Finding the strain along [001] under uniaxial stress at which PaNa3F8 (I4/mmm) reaches a target density

To find the strain along [001] under uniaxial stress that gives PaNa3F8 (I4/mmm) a density of 4.76 g/cm³ (within 0.01 g/cm³), I ran a series of r2SCAN calculations in the unnamed plane-wave code. Only the following settings can be run: -1.2, 0, +1.2 and +2.4 %.

The first run, at 0 %, gives 4.72 g/cm³.

So far the result is too low, and because stretching a crystal usually lowers its density, the search moves to -1.2 %. That run gives 4.76 g/cm³. That is within tolerance of the target, so the search stops here.